### A crystal with a set mean nearest-neighbour distance among crystals of space group C222

Search over 10 crystals of space group C222. Target mean nearest-neighbour distance: 2.48 Å within 0.01 Å. Each candidate is a separate HSE06 calculation in the unnamed code. The mean atomic mass is already known for every candidate:

```
candidate    mean atomic mass (u)
Ti3SnO8                        33
NbMo2Si6                       50
NbV2Si6                        40
Ti2VSi4Ge2                     45
V2Zn5Al                        57
Ti2NbGe6                       69
Ti2VGe6                        65
Ti2MoSi4Ge2                    50
Al5InSb6                       82
Ti2TaGe6                       79
```

Earlier results for crystals of space group C222 show a trend. Those with a higher mean atomic mass mostly have a larger mean nearest-neighbour distance. This guides the choice of the next candidate.

Candidate 1 is NbMo2Si6. The calculated mean nearest-neighbour distance is 2.54 Å.

The result is above the target. Ti2VSi4Ge2 has a lower mean atomic mass (45 u) and is tried next. It gives 2.54 Å.

That is too high. Next comes a crystal with a lower mean atomic mass: NbV2Si6, at 40 u. It gives 2.48 Å.

The target was 2.48 Å. This crystal meets it. No further candidates are needed.